For ZrHfO4 (Pc), the question is which biaxial strain in the (001) plane yields a minimum direct gap of 7.363 eV, within 0.004 eV. The answer is sought through GLLB-SC calculations performed with GPAW. The structures used here are those obtained from an earlier relaxation with PBEsol. Only the settings -1.5, -1, -0.5 and 0 % are accessible to the calculations.

At 0 %, the initial calculation yields 7.442 eV. An extreme setting was used for the first run, and the resulting value exceeded the target. The remaining settings all lie on one side of it. Of these, −1 % came next and gave 7.402 eV. The last step went in the right direction but not far enough, so −1.5 % is tried next. It gives 7.362 eV. The value is sufficiently close to the target of 7.363 eV, and the search is complete after three runs.